### Searching elemental crystals for a target degree of spin polarisation near the Fermi level

This exercise looks for a degree of spin polarisation near the Fermi level of 72.86 %, within 2.00 %, among 11 elemental crystals. Candidates are run one after the other with PBE in the unnamed code.

Known values of the volume per atom from earlier calculations are given for all candidates in the table below.

| candidate | volume per atom (Å³) |
|---|---|
| Ni (Fd-3m) | 11.477 |
| Ni (bcc) | 10.991 |
| Rh (Fd-3m) | 15.100 |
| Ir (bcc) | 15.077 |
| Fe (bcc) | 11.364 |
| Co (hcp) | 10.848 |
| Co (fcc) | 10.929 |
| Co (Fd-3m) | 11.507 |
| Ni (fcc) | 10.901 |
| Ni (hcp) | 10.926 |
| Co (bcc) | 11.075 |

The search is guided by earlier results for elemental crystals: where the volume per atom is larger, the degree of spin polarisation near the Fermi level is mostly lower.

1. First we calculate Ir: the degree of spin polarisation near the Fermi level is 17.20 %.
2. The result falls short of the target. We pick a crystal with a smaller volume per atom, Co (Fd-3m) at 11.507 Å³, and obtain 73.85 %.

The search ends with this crystal, which meets the target after two runs.